We seek the biaxial strain in the (100) plane that brings the mean nearest-neighbour distance of ZrHfNi8As4 (Cmmm) to 2.436 Å. The tolerance is 0.002 Å. Calculations use MACE-MPA-0 in MACE 0.3.16. Calculations are available only at -2, -1, 0, +1 and +2 %.

Run one uses 0 % and gives 2.427 Å.

Because stretching a crystal usually moves its atoms apart, a result that is too low points to +1 %. That setting gives 2.435 Å. The target is reached within the tolerance. In total, two runs were made.